The task is to find the biaxial strain in the (0001) plane at which Y2Sc2AlN5 (R3m) has a mean nearest-neighbour distance of 2.2704 Å, to within 0.0010 Å, using calculations with PBEsol in VASP 6.6.1. The calculations in this exercise can only be run at the following settings: 0, +0.75, +1.5 and +2.25 %.

A first run at +0.75 % gives a value of 2.2616 Å. Our current result is too low, and we know that stretching a crystal usually moves its atoms apart. This tells us which side of the range to search, and the next run, with +2.25 %, gives 2.2803 Å. Fitting a straight line through the last two runs, we expect the target at about +1.46 %, so the next run is at +1.5 %, the nearest possible setting. It gives 2.2709 Å. That is close enough to the target of 2.2704 Å, and the search stops after three runs.